We look for the biaxial strain in the (0001) plane at which Zn2CdHgS4 (P3m1) has a density of 5.194 g/cm³ (to within 0.010 g/cm³), using Stillinger-Weber in LAMMPS 22 Jul 2025. Runs can be performed at -1.2, 0, +1.2 and +2.4 %, but not at any intermediate setting.

We start at 0 %, which gives 5.339 g/cm³. Because stretching a crystal usually lowers its density, a value that is too high points toward +1.2 %. That run gives 5.267 g/cm³. A linear estimate from the last two results points to about +2.4 %, so we run at +2.4 % and obtain 5.197 g/cm³. This is within the tolerance, so the search ends here after three runs.